**Searching among crystals that contain sulfur for a chosen maximum zone-centre phonon frequency without LO shift**

The search covers 11 crystals that contain sulfur, with the goal of a maximum zone-centre phonon frequency without LO shift of 384 cm⁻¹ within 4 cm⁻¹. One candidate at a time is calculated with Stillinger-Weber, run in LAMMPS. The table below gives the known mean atomic mass of every candidate.

| candidate | structure | mean atomic mass (u) |
|---|---|---|
| ZnCd6S7 | Cm | 68.88 |
| CdHg4S5 | Imm2 | 107.51 |
| ZnCd3SeS3 | R3m | 72.22 |
| Cd2HgSeS2 | I-4m2 | 94.75 |
| Zn3CdSeS3 | Amm2 | 60.46 |
| Cd4TeS3 | P-4m2 | 84.18 |
| Hg5TeSe3S | Imm2 | 139.95 |
| CdS | zinc blende | 72.23 |
| Cd4HgS5 | I-4m2 | 81.05 |
| Zn3CdS4 | P3m1 | 54.60 |
| CdHgTeS | Pmm2 | 118.16 |

Previous work on crystals that contain sulfur indicates that a higher mean atomic mass usually accompanies a lower maximum zone-centre phonon frequency without LO shift. This relation helps decide which candidate to try next. The first candidate is Zn3CdS4, and its maximum zone-centre phonon frequency without LO shift comes out as 460 cm⁻¹. The value is above the target. The next candidate therefore has a higher mean atomic mass: CdHg4S5, at 107.51 u, gives 360 cm⁻¹. A straight line through the last two results puts the target at a mean atomic mass of about 94.81 u. Of the crystals left, Cd2HgSeS2 comes nearest (94.75 u), and it gives 358 cm⁻¹. Against the rule of thumb, Cd2HgSeS2 gave a value further from the target. The mean atomic mass alone does not decide the outcome, and the search goes on. To raise the value toward the target, we move to a lower mean atomic mass with Cd4TeS3, whose mean atomic mass is 84.18 u. Its result is 377 cm⁻¹. Joining the last two results with a straight line points to a mean atomic mass of about 80.29 u. Among those still untried, Cd4HgS5 (81.05 u) is nearest, and its result is 381 cm⁻¹. That value is close enough to the target of 384 cm⁻¹, so this crystal is the one sought.